Among 9 crystals of space group P4/mmm that contain aluminium, we look for one with an elastic constant C44 of 68 GPa, to within 2 GPa. Each candidate is calculated in turn with r2SCAN, using VASP.

Earlier calculations give the formation energy of each candidate, as listed below.

| candidate | formation energy (eV/atom) |
|---|---|
| NbAl | −0.346 |
| MnAl2 | −0.160 |
| Ba2TaAlO6 | −3.286 |
| Al4GaCo5 | −0.497 |
| TiNbAl2 | −0.409 |
| TiAl | −0.452 |
| Al4GaIr5 | −0.938 |
| ScAlN2 | −1.650 |
| TaAlPb2O6 | −2.499 |

We are guided by earlier results for crystals of space group P4/mmm that contain aluminium, in which those with a higher formation energy mostly show a lower elastic constant C44.

1. For TiAl, the first candidate, the elastic constant C44 is 124 GPa.
2. The result exceeds the target. Next comes NbAl, with a higher formation energy of −0.346 eV/atom, and it gives 115 GPa.
3. That is too high, so we turn to a crystal with a higher formation energy: MnAl2, whose formation energy is −0.160 eV/atom. It gives 67 GPa.

So this is the crystal in question, and no further candidates need to be checked.